# Search for the strain along [0001] under uniaxial stress at which TaNbN2 (P-6m2) reaches a target volume per atom

The strain along [0001] under uniaxial stress at which the volume per atom of TaNbN2 (P-6m2) equals 10.98 Å³ within 0.01 Å³ is sought. Calculations are carried out with PBE in GPAW 26.7.0. The available settings are limited to -2, -1, 0, +1 and +2 %, and no runs are possible at other values.

The initial setting is 0 %, for which the calculation gives 10.90 Å³.

The next setting is +2 %, since the value so far is too low and stretching a crystal usually gives it more volume. The run with +2 % returns 11.05 Å³.

From a linear estimate based on the last two results, the target is expected near +1.1 %. The closest setting that can be used is +1 %, where 10.98 Å³ is obtained.

The search therefore ends, the target of 10.98 Å³ having been reached within the tolerance after three runs.